**Finding the pressure that gives WMoSe3S (P2_1/m) the wanted volume per atom**

The aim is to locate the pressure for which WMoSe3S (P2_1/m) has a volume per atom of 19.507 Å³, accurate to 0.030 Å³, and VASP calculations at the rev-vdW-DF2 level serve this purpose. In practice this question can only be addressed at 0, 0.5, 1 and 1.5 GPa, since these are the only settings at which runs are possible.

The search begins at 0 GPa, where the result is 19.958 Å³.
The result so far was too high, and since pressure lowers the volume per atom, the next run used 0.5 GPa, which gave 19.728 Å³.
Linear estimation from the two most recent results places the target near 0.98 GPa. The closest setting on offer is 1 GPa, where the result is 19.521 Å³.
As this result falls within the tolerance around the target of 19.507 Å³, the search stopped at this point.